### Finding the right biaxial strain in its plane for a chosen mean nearest-neighbour distance in Ge2PbC3 (single layer)

For Ge2PbC3 (single layer), the aim is a mean nearest-neighbour distance of 1.99 Å, within 0.01 Å. The question is what biaxial strain in its plane gets there, and PBEsol calculations in GPAW answer it. The search is confined to 0, +1.2, +2.4 and +4.8 %, as these are the only settings at which runs can be made.

To begin with, a calculation at 0 % yields 1.95 Å. It is well established that stretching a crystal usually moves its atoms apart. Given that the current value is too low, +2.4 % is the natural next choice, and it yields 1.97 Å. The last two points, joined by a straight line, suggest about +4.8 %. Taking the nearest setting, +4.8 %, the result is 1.99 Å. This lands close enough to the target of 1.99 Å, and the search stops there.